We wanted to find the biaxial strain in the (100) plane at which HfSi2O6 (C222) had a volume per atom of 16.81 Å³, give or take 0.02 Å³. For that we ran PET-OMat-S in UPET. Only the settings -2.4, -1.6, -0.8 and 0 % are admissible for the calculations.

We opened with a run at 0 %. It returned 17.22 Å³.

At this point the value was too high. We knew that stretching a crystal usually gives it more volume, so we moved to -0.8 %, which gave 17.09 Å³.

A straight line through the last two runs reached the target at about -2.52 %. The nearest setting available was -2.4 %, and it gave 16.81 Å³.

This was close enough to 16.81 Å³, so no further runs were needed.

Here are all the runs we just went through, in the order we did them.

| strain (%) | volume per atom (Å³) |
|---|---|
| 0 | 17.22 |
| -0.8 | 17.09 |
| -2.4 | 16.81 |